# Progress on screening crystals that contain aluminium by band gap

The task is to pick out, from 16 crystals that contain aluminium, one with a band gap of 5.73 eV within 0.20 eV. The candidates are calculated singly with HSE06@PBE in GPAW. All geometries come from an earlier relaxation with PBEsol.

Here is the mean atomic mass of each candidate, which we already know:

| candidate | mean atomic mass (u) |
|---|---|
| AlSbO4 (P3_121) | 35.5 |
| AlAuS3 (Cc) | 64.0 |
| NaLiAl2O4 (C222_1) | 18.5 |
| Al3Sb2P (I-4m2) | 59.2 |
| GaAlN2 (C2) | 31.2 |
| AlGa3SbAsP2 (Pm) | 61.8 |
| Zr2AlTlO6 (Amm2) | 51.0 |
| Al4Sb2AsP (I-4) | 57.2 |
| YAl2GaO6 (R3) | 30.9 |
| AlIn2B3N6 (P31m) | 31.1 |
| Al2Ga2SbAsP2 (Cm) | 56.5 |
| Al5InP6 (P3m1) | 36.3 |
| Al2InF9 (P-3m1) | 28.3 |
| Al2Ga3InN6 (P3m1) | 38.5 |
| K4TaAlCl12 (R-3m) | 43.9 |
| AlB2BiO6 (C2) | 35.4 |

Previous calculations on crystals that contain aluminium show a pattern: where the mean atomic mass is higher, the band gap is mostly smaller. This steers our choice. The search opens with K4TaAlCl12. Its band gap is 2.85 eV. That is too low, so we moved to a crystal with a lower mean atomic mass: Al2InF9, at 28.3 u. It gives 7.88 eV. Drawing a straight line through the two latest results, the target should sit at a mean atomic mass of roughly 35.0 u. Among those left, AlB2BiO6 is nearest at 35.4 u. Its result is 5.55 eV. This crystal meets the target of 5.73 eV, which completes the search.